## Finding the biaxial strain in the (11-20) plane that gives InAs (wurtzite) a target maximum zone-centre phonon frequency without LO shift

I look for the biaxial strain in the (11-20) plane at which the maximum zone-centre phonon frequency without LO shift of InAs (wurtzite) comes to 218 cm⁻¹, within 1 cm⁻¹, using LDA in GPAW 26.7.0. I could only run the calculations at -2.4, -1.2, 0, +1.2 and +2.4 %.

The run at +2.4 % comes first and gives 211 cm⁻¹. The first run uses the setting at one end of the range and gives a value that is too low. Only settings on one side remain, so +1.2 % comes next. It gives 215 cm⁻¹.

A linear estimate gives about +0.3 %. The nearest setting to that is 0 %, where the result is 218 cm⁻¹. This result is within the tolerance, which ends the search after three runs.